The question is which of 8 films that contain antimony has a minimum direct gap of 0.957 eV, within 0.030 eV. We calculate the minimum direct gap with LDA in CP2K, one candidate at a time. Each candidate's mean nearest-neighbour distance is already known from earlier calculations, and the table shows them.

```
candidate         crystal structure                    film  mean nearest-neighbour distance (Å)
AlGaSbAs(11-20)                P3m1                   4.1 Å                                 2.43
In2SbAs(110)                  I-42d                   6.7 Å                                 2.66
In3SbAsP(100)                  Imm2                   4.3 Å                                 2.56
NaSbO2(001)                    C2/c                   8.7 Å                                 2.05
AlSb(110)               zinc blende                   8.8 Å                                 2.63
Al2InSbAs2(100)                Imm2                   4.2 Å                                 2.45
Ga2BSb2As(100)                 Imm2                   4.0 Å                                 2.21
Si15Sb2N18(0001)                  –  7 Å, Sb at the surface                                 1.79
```

For films that contain antimony, the mean nearest-neighbour distance and the minimum direct gap have mostly moved in opposite directions in earlier results: a larger mean nearest-neighbour distance, a smaller minimum direct gap. That tells us where to look next. For the first run we take Ga2BSb2As(100) and get 1.018 eV. The result is above the target, so we pick a crystal with a larger mean nearest-neighbour distance, namely AlGaSbAs(11-20) at 2.43 Å, and get 1.607 eV. Against what the rule of thumb suggests, AlGaSbAs(11-20) takes us further from the target, which shows the mean nearest-neighbour distance isn't the whole story. Since that's too high, we look for a larger mean nearest-neighbour distance. For In2SbAs(110) the mean nearest-neighbour distance is 2.66 Å, and the result is 0.460 eV. A straight line through the last two results puts the target at a mean nearest-neighbour distance of about 2.56 Å. Of the crystals left, In3SbAsP(100) comes nearest with 2.56 Å, and it gives 0.967 eV. Since the result is within the tolerance of the target value, this is the crystal we wanted.